Matching a prescribed density within a set of crystals that contain tungsten

Using VASP 6.6.1 with PBEsol, I determine which of 9 crystals that contain tungsten has a density of 11.25 g/cm³, to within 0.20 g/cm³, by calculating one candidate after another. I use the known mean atomic mass of each candidate, given in this table:

\begin{tabular}{lrr}
\hline
candidate & structure & mean atomic mass (u) \\
\hline
AlWO4 & Cmmm & 45.8 \\
Nb5W3 & Cmm2 & 127.0 \\
Nb6WC2O5 & P3m1 & 60.4 \\
Ti2W3 & C2/m & 129.5 \\
TiAg2WO6 & R3 & 54.3 \\
Zr3WO8 & P-4m2 & 48.8 \\
CuW2 & fluorite & 143.7 \\
ZnWO4 & P2/c & 52.2 \\
W2Mo5N7 & P-6m2 & 67.5 \\
\hline
\end{tabular}

Earlier results for crystals that contain tungsten show that those with a higher mean atomic mass mostly have a higher density. I use this to guide the choice of the next candidate.

For the first candidate, CuW2, the result is 15.00 g/cm³.

The last value is too high. I continue with W2Mo5N7, whose mean atomic mass of 67.5 u is lower, and get 11.24 g/cm³.

With this crystal the target is met, and I end the search after two runs.